Determination of the strain along [010] under uniaxial stress required for a target volume per atom in AlGaIn2N4 (Pm)

The volume per atom of AlGaIn2N4 (Pm) was calculated with SIESTA at the LDA level for several values of the strain along [010] under uniaxial stress, until a value of 13.052 Å³ was reached within 0.009 Å³. The available settings are restricted to -1, 0, +1 and +2 %.

At 0 %, a value of 12.942 Å³ was obtained. The value obtained so far was too low. Since stretching a crystal usually gives it more volume, the search moved to +1 %, which gave 12.999 Å³.

The target is reached at about +1.9 % according to a straight line through the last two results. At +2 %, the closest available setting, 13.054 Å³ was found. With this value, the target is reproduced within the tolerance, and the search was terminated.